# Screening crystals that contain titanium for a wanted product of resistivity and mean free path

The question for this entry: which of 11 crystals that contain titanium has a product of resistivity and mean free path of 10.133 ×10⁻¹⁶ Ω m², within 0.900 ×10⁻¹⁶ Ω m²? We calculate the product of resistivity and mean free path with PBEsol in VASP 6.6.1, one candidate at a time. The table below lists the Fermi velocity of each candidate, taken from earlier calculations.

```
candidate	mean Fermi velocity (×10⁵ m/s)
TiNb (CsCl type)	3.98
TiRu3 (I4/mmm)	3.45
TiW2 (Fmmm)	4.61
TiMoN2 (R3m)	2.40
TiMoGe (R3m)	1.83
TiAlCu2 (P4mm)	3.62
TiAg (I4_1/amd)	2.52
TiNbSi2 (R-3m)	3.58
Ti2S (CdI2 type)	2.21
TiCuAg (P3m1)	3.37
Ti3Ag (I4/mmm)	2.01
```

For crystals that contain titanium, earlier results show a product of resistivity and mean free path that is mostly smaller where the Fermi velocity is higher. We let this guide which candidate to try. Our first calculation is for TiNbSi2: 13.899 ×10⁻¹⁶ Ω m². To bring the value down we choose a higher Fermi velocity: TiNb has 3.98 ×10⁵ m/s and gives 3.879 ×10⁻¹⁶ Ω m². From the two latest results, a straight line gives a Fermi velocity of roughly 3.73 ×10⁵ m/s. Among those left, TiAlCu2 is nearest with 3.62 ×10⁵ m/s, and its result is 10.108 ×10⁻¹⁶ Ω m². That meets the target of 10.133 ×10⁻¹⁶ Ω m² within the tolerance, and the search stops here.